Finding the biaxial strain in the (001) plane that gives BaZr2PbO6 (Pmm2) a chosen volume per atom

This search looks for the biaxial strain in the (001) plane that gives BaZr2PbO6 (Pmm2) a volume per atom of 14.184 Å³ ± 0.050 Å³. The runs are made with LDA in VASP 6.6.1. Results can be obtained at -3, -1.5, 0, +1.5 and +3 % only.

At 0 %, the first calculation gives 14.290 Å³. So far the value is too high. It is known that stretching a crystal usually gives it more volume. This points to -1.5 % as the next setting. The result is 14.052 Å³. The target 14.184 Å³ is bracketed by two neighbouring settings, -1.5 % and 0 %. Both results lie outside the tolerance. So no setting is found. The closest is 0 %, which gives 14.290 Å³. Linear interpolation suggests about -0.7 %.